This search looks among 10 crystals that contain phosphorus for a minimum direct gap of 1.26 eV, within 0.03 eV, calculating one candidate at a time with SCAN in VASP. r2SCAN was used beforehand to relax the crystal structures. Known values of mean atomic mass for all candidates are as follows.

```
candidate    structure  mean atomic mass (u)
AlGa4As2P3         R3m                  54.9
AlGa2As2P         P3m1                  57.9
Zn2Ge2AsP3          C2                  55.5
AlIn2AsP2           Cm                  65.6
B3AsP2            P3m1                  28.2
AlBP2             P3m1                  24.9
K4BeAsP            R3m                  38.8
Al6AsP5             Cm                  32.6
Al2GaInSbP3         P1                  56.6
AlGaAsP             Cm                  50.7
```

In earlier results for crystals that contain phosphorus, crystals with a higher mean atomic mass mostly show a smaller minimum direct gap, and the candidates are chosen accordingly. AlGa2As2P is the first candidate. Its minimum direct gap is 1.31 eV. AlIn2AsP2 follows, as its mean atomic mass of 65.6 u is higher and the last result was too high. The result is 1.27 eV. The search is complete, since this crystal's result is within the tolerance.